The task is to find the biaxial strain in the (010) plane at which HfNbCo4Si4 (Cmmm) has a volume per atom of 12.83 Å³, to within 0.02 Å³. The calculations use LDA in SIESTA. Keep in mind that runs exist only for 0, +0.8, +1.6 and +2.4 %, so the answer must be one of these settings.

At 0 %, the starting point, the result is 12.47 Å³. Because stretching a crystal usually gives it more volume, a result that is too low tells us which side to search on. The next run uses +0.8 % and gives 12.59 Å³. A linear estimate from the last two results puts the target near +2.40 %. We run the closest available setting, +2.4 %, and obtain 12.82 Å³. That result is close enough to the target of 12.83 Å³, and no further runs are needed.